Matching a required formation energy within crystals of space group P2/m

A formation energy of −2.43 eV/atom, to within 0.05 eV/atom, is sought among 11 crystals of space group P2/m. One candidate at a time is calculated with PBEsol in VASP 6.6.1.

Values of the mean nearest-neighbour distance are available for all candidates from earlier calculations. They are set out in the following table.

<table>
<tr><th>candidate</th><th>mean nearest-neighbour distance (Å)</th></tr>
<tr><td>ZnCoPt2O4</td><td>1.9183</td></tr>
<tr><td>Sc4Al2GaInN8</td><td>2.1461</td></tr>
<tr><td>VCuI2F</td><td>2.4064</td></tr>
<tr><td>WGe4PbO8</td><td>1.8602</td></tr>
<tr><td>NbCrMo2N4</td><td>2.1138</td></tr>
<tr><td>NiRu2Mo</td><td>2.5279</td></tr>
<tr><td>ScInAg2S4</td><td>2.3836</td></tr>
<tr><td>Co4CuPdPt2</td><td>2.5754</td></tr>
<tr><td>TaNb3S8</td><td>2.4193</td></tr>
<tr><td>GaHgSe2Br</td><td>2.6199</td></tr>
<tr><td>Si3SnO8</td><td>1.8119</td></tr>
</table>

The choice is guided by earlier results for crystals of space group P2/m, in which the formation energy is mostly higher where the mean nearest-neighbour distance is larger.

1. The search is begun with ScInAg2S4, for which −0.77 eV/atom is obtained.
2. As the value lies above the target, Si3SnO8 is selected, having a smaller mean nearest-neighbour distance of 1.8119 Å. It gives −2.45 eV/atom.

The target, −2.43 eV/atom, is met by this crystal, which is therefore the one sought.